# Longitudinal speed of sound among crystals that contain ruthenium

Task: among 10 crystals that contain ruthenium, find one with a longitudinal speed of sound of 7.59 km/s, within 0.07 km/s. Each candidate is calculated in turn with HSE06 in the unnamed code.

We already have the mean nearest-neighbour distance of each candidate from earlier calculations. They are listed below.

```
candidate,mean nearest-neighbour distance (Å)
AlRu3W2 (P4/mmm),2.62
IrRuO4 (I4_1md),1.93
BaCaAlRuO6 (F-43m),2.08
VRuGe (P-6m2),2.52
FeCoRuGe (F-43m),2.54
NbRuMo2 (P4/mmm),2.72
Ca2AlRuO6 (Fm-3m),2.03
NbRuMo2 (F-43m),2.71
Al4Co2AgRu (I4/mmm),2.47
Al2Ru3Mo3 (R32),2.48
```

The rule for crystals that contain ruthenium is simple. A larger mean nearest-neighbour distance mostly comes with a lower longitudinal speed of sound. So mean nearest-neighbour distance guides the search.

First candidate: Al2Ru3Mo3. Result: 6.42 km/s. This is too low, so we need a smaller mean nearest-neighbour distance. BaCaAlRuO6 has 2.08 Å. Its result is 7.56 km/s. This is the crystal we were looking for.